The target was a band gap of 0.6 eV, within 0.1 eV, and the candidates were 12 crystals of space group P3m1. I calculated them one at a time with HSE03 in VASP 6.6.1. The structures were not relaxed in these runs, as that had already been done with PBEsol. The table below gives the known mean atomic mass of each candidate.

| candidate | mean atomic mass (u) |
|---|---|
| Al2InAs2P | 58.3 |
| GaAlN2 | 31.2 |
| AlGaInAs3 | 72.7 |
| TiSiC2 | 25.0 |
| AlGaInP3 | 50.7 |
| Al2InBN4 | 29.5 |
| BeSnPbSe3 | 95.3 |
| YScInN3 | 48.5 |
| Ca2Zn2SeS3 | 48.3 |
| AlIn2Sb3 | 103.7 |
| ScAlGaN3 | 30.6 |
| AlGaInSb3 | 96.1 |

Among crystals of space group P3m1, earlier results showed mean atomic mass and band gap mostly moving in opposite directions: a higher mean atomic mass usually meant a smaller band gap. This guided the choice. I started with Al2InBN4, which gave 2.0 eV. Since the value was too high, I went for AlGaInAs3, with a higher mean atomic mass of 72.7 u. It came out at 0.8 eV. That was too high, so I took a crystal with a higher mean atomic mass next: BeSnPbSe3, with a mean atomic mass of 95.3 u. It gave 0.0 eV. No untried candidate had a mean atomic mass between 72.7 u and 95.3 u, which is where the results and the search rule placed the crystal we were after. I closed the search at that point. The closest value came from AlGaInAs3, at 0.8 eV.